**Determination of the biaxial strain in the (001) plane at which YScV2Si4S4 (I4mm) attains a specified volume per atom**

For YScV2Si4S4 (I4mm), the biaxial strain in the (001) plane is to be found at which the volume per atom equals 16.25 Å³ within 0.03 Å³. Runs are made with PET-MAD-S 1.6 in UPET. The available settings are restricted to 0, +0.8, +1.6 and +2.4 %.

The search is begun at +1.6 %, where 16.44 Å³ is found. So far the value is too high. It is known that stretching a crystal usually gives it more volume, and the search is therefore moved to +0.8 %, where 16.26 Å³ results. The result agrees with the target, 16.25 Å³, to within the tolerance. The search is therefore stopped.